# Finding the pressure that gives SnSeS (P3m1) a chosen band gap

At which pressure does the band gap of SnSeS (P3m1) come to 0.46 eV? The tolerance is 0.01 eV. To answer this, I ran LDA calculations in Elk. A relaxation with PBE+D3(BJ) was done first. The calculations here use the resulting structures. The calculations can only be done at 0, 0.5, 1 and 1.5 GPa.

I started at 1.5 GPa. This gives 0.41 eV. The first result, taken at the outermost setting, was under the target. The search can only move one way from there, so 0.5 GPa followed, giving 0.52 eV. The last two runs define a straight line. This line reaches the target at roughly 1.05 GPa. The run at the nearest setting, 1 GPa, gives 0.46 eV. This result is within the tolerance of the target. The search ends here.